At which biaxial strain in the (110) plane does the density of ZrVIrSi2 (I-4m2) come to 8.417 g/cm³, to within 0.020 g/cm³? This is answered here by PBEsol calculations using VASP 6.6.1. Runs are limited to the following settings: -2, -1, 0, +1 and +2 %.

A first calculation is made at 0 %, with the result 8.380 g/cm³. Because stretching a crystal usually lowers its density, a value that is too low indicates on which side the search should continue. Accordingly, -2 % is tried next, and 8.542 g/cm³ is obtained.

The results at -2 % and 0 % bracket the target. The next run, at -1 %, yields 8.463 g/cm³. The search ends without a suitable setting. The neighbouring settings -1 % and 0 % give results on either side of the target, 8.417 g/cm³, and both lie outside the tolerance. The nearest result, 8.380 g/cm³, belongs to 0 %. Linear interpolation places the target at about -0.4 %.

A complete record of the runs, arranged in the order of execution, is given in the table below.

\begin{tabular}{lr}
\hline
strain (\%) & density (g/cm³) \\
\hline
0 & 8.380 \\
-2 & 8.542 \\
-1 & 8.463 \\
\hline
\end{tabular}